**Screening crystals that contain silicon for a target density**

The search looked for a density of 6.468 g/cm³, within 0.200 g/cm³, among 14 crystals that contain silicon. Each candidate was calculated in turn in SevenNet 0.13.0 at the SevenNet-0 level.

The following table gives the known mean atomic mass of each candidate.

| candidate | structure | mean atomic mass (u) |
|---|---|---|
| NiRu3Si4 | Pm | 59.28 |
| ScInSi2O7 | C2 | 29.81 |
| Hf2SiN4 | P-3m1 | 63.01 |
| BaAuSi2Ge | I4mm | 92.62 |
| LaAuSi | I4_1md | 121.32 |
| Ba2Si3Ge | P-1 | 71.92 |
| TaNbSiC | R3m | 78.49 |
| LuScSi2O7 | C2/m | 35.28 |
| TiSiO4 | P6_3mc | 23.32 |
| TiReSi | P-62m | 87.39 |
| TiTaSi4 | Pmma | 56.86 |
| Ba2Si3Ge | Imm2 | 71.92 |
| TlPt5Si | P4/mmm | 172.55 |
| HfSi2GeO8 | Pm | 36.27 |

The search was guided by a trend seen earlier for crystals that contain silicon: where the mean atomic mass was higher, the density was mostly higher as well.

The calculation for LuScSi2O7, the starting candidate, gave 4.782 g/cm³.

Too low. The search moved to a higher mean atomic mass and chose TiTaSi4, at 56.86 u, which gave 6.411 g/cm³.

This was the crystal sought, and the search ended after two runs.